## Searching crystals of three elements for a target mean nearest-neighbour distance

Target: a mean nearest-neighbour distance of 1.825 Å ± 0.030 Å, sought among 12 crystals of three elements. Each candidate is a separate r2SCAN calculation in VASP 6.6.1. Known values of mean atomic mass for all candidates:

| candidate | mean atomic mass (u) |
|---|---|
| SrNi3O4 (P4/mmm) | 40.96 |
| Mg3Cu3Sb4 (P-43m) | 75.06 |
| AlCuTe2 (Ama2) | 86.43 |
| Cu3AsSe4 (Pc) | 72.68 |
| ScInO3 (R3m) | 41.55 |
| TaW14Mo (I-42m) | 178.17 |
| Hf2N2O (P2_1/m) | 80.20 |
| ScBiO3 (cubic perovskite) | 60.39 |
| ZnHg3Te4 (Cmmm) | 147.19 |
| LaRu2Si2 (I4/mmm) | 79.44 |
| YVO4 (I4_1/amd) | 33.97 |
| GeSnO4 (P-6m2) | 42.56 |

Earlier results for crystals of three elements show that those with a higher mean atomic mass mostly have a larger mean nearest-neighbour distance, and this guided the choice of candidates.

The search begins with Cu3AsSe4, whose mean nearest-neighbour distance comes out at 2.380 Å. With the result too high, the next choice is YVO4, which has a lower mean atomic mass (33.97 u). The calculation gives 1.813 Å. The search ends with this crystal, whose result is within the tolerance.